### The mean nearest-neighbour distance across crystals of space group P4mm: looking for a given value

The goal is to find which of 15 crystals of space group P4mm has a mean nearest-neighbour distance of 2.65 Å, within 0.03 Å. The mean nearest-neighbour distance is calculated with r2SCAN in VASP, one candidate at a time. The mean atomic mass does not need to be calculated. The table lists it for every candidate.

```
candidate,mean atomic mass (u)
Ti5Al10Rh,38.3
NiCu2Ag,73.4
Hg3Pb3Se4S2,133.6
AgNbO3,49.8
Ti2SnPb3O9,65.3
CaIn2Si2,65.2
TaCuRhRu,112.1
Ti2SnPbO6,51.8
YMg2PC,36.1
LaYCu2Sb4,105.2
Al5CoNi3Cu,43.3
ScAl2InN4,33.7
Nb2Mo2Si7Ge,53.9
TaCo3Ru3W,105.6
MgSnO3,38.2
```

Earlier results for crystals of space group P4mm show a trend. Those with a higher mean atomic mass mostly have a larger mean nearest-neighbour distance. We use this to guide the choice.

First, ScAl2InN4 is calculated. The result is 2.01 Å. This result is too low. So the next candidate should have a higher mean atomic mass. I chose TaCo3Ru3W, with a mean atomic mass of 105.6 u. It gives 2.59 Å. A straight line through the last two results puts the target at a mean atomic mass of about 113.0 u. Of the remaining candidates, TaCuRhRu comes nearest, with 112.1 u. It gives 2.63 Å. The result lies within the tolerance. This crystal is the answer, found after three runs.